**Selecting a crystal with a set formation energy from crystals that contain barium**

Task: find which of 13 crystals that contain barium has a formation energy of -0.760 eV/atom, within 0.100 eV/atom. The formation energy is calculated for one candidate at a time with PBEsol in GPAW. The table lists the mean nearest-neighbour distance for each candidate, taken from earlier calculations.

| candidate | mean nearest-neighbour distance (Å) |
|---|---|
| Ba2PBr (R-3m) | 3.24 |
| Ba3Nb2PbO9 (P6_3/mmc) | 2.15 |
| BaZr2SnO6 (Pmm2) | 2.15 |
| BaHgAsF (P4/nmm) | 2.73 |
| BaLiP (P-6m2) | 2.81 |
| Ba2LaAg5Te6 (C2/m) | 2.87 |
| BaNa2IN (P4/mmm) | 2.71 |
| BaTiO3 (R3m) | 2.07 |
| BaIn2Si2 (P4mm) | 2.85 |
| Ba2H3NO6 (P-62m) | 1.37 |
| BaMgGe (P4/nmm) | 3.03 |
| BaPd2P2 (I4/mmm) | 2.60 |
| BaSn3 (P6_3/mmc) | 3.21 |

Earlier results for crystals that contain barium indicate that those with a larger mean nearest-neighbour distance mostly have a higher formation energy, and the search uses this. The search starts with Ba3Nb2PbO9, whose formation energy comes out as -2.690 eV/atom. To raise the result, BaSn3 is tried, with a larger mean nearest-neighbour distance of 3.21 Å. It gives -0.528 eV/atom. A straight line through the last two results puts the target at a mean nearest-neighbour distance of about 3.10 Å. Of the remaining candidates, BaMgGe comes nearest (3.03 Å) and gives -0.565 eV/atom. To lower the result, Ba2LaAg5Te6 is tried, with a smaller mean nearest-neighbour distance of 2.87 Å. It gives -0.824 eV/atom. The search stops here, since this crystal matches -0.760 eV/atom.